This study searches 8 crystals that contain oxygen for a band gap of 1.0 eV within 0.2 eV. Each candidate is evaluated in turn with PBE+D4 as implemented in VASP 6.6.1. The candidates and their known values of the mean atomic mass are given in the following table.

```
candidate    structure  mean atomic mass (u)
La2O3            P-3m1                 65.16
MgO        zinc blende                 20.15
SnO          rock salt                 67.35
Al2O3            P-6m2                 20.39
SiO2            I4/mmm                 20.03
GdO        zinc blende                 86.62
CdO          rock salt                 64.20
SnO             P4/nmm                 67.35
```

Among crystals that contain oxygen, previous calculations show that a higher mean atomic mass generally accompanies a smaller band gap. The selection is informed by this correlation.

The first candidate, GdO, gives a band gap of 0.0 eV.

With the value too low, a lower mean atomic mass is sought, and SnO (rock salt) (67.35 u) is selected. It returns 1.1 eV.

As this matches the target within the tolerance, the crystal sought has been found and the search terminates.